## Dependence of the maximum zone-centre phonon frequency without LO shift of TiH2 (fluorite) on the biaxial strain in the (110) plane and search for a target value

For TiH2 (fluorite), the biaxial strain in the (110) plane is sought at which a maximum zone-centre phonon frequency without LO shift of 1288 cm⁻¹ is obtained, with a tolerance of 2 cm⁻¹. All runs were carried out with PET-OMat-S in UPET 0.3.1. Runs can be carried out at -2.25, -1.5, -0.75 and 0 % and at no other settings.

The initial run is performed at 0 % and gives 1274 cm⁻¹. With the first run placed at the extreme setting and its value too low, all remaining candidates lay on one side. Of these, −0.75 % was calculated next and yielded 1289 cm⁻¹. The result therefore agrees with the target of 1288 cm⁻¹ within the tolerance, so no further runs were made. In total, two runs were required. By interpolating between the calculated points, a setting of about −0.700 % is estimated for a value of exactly 1288 cm⁻¹.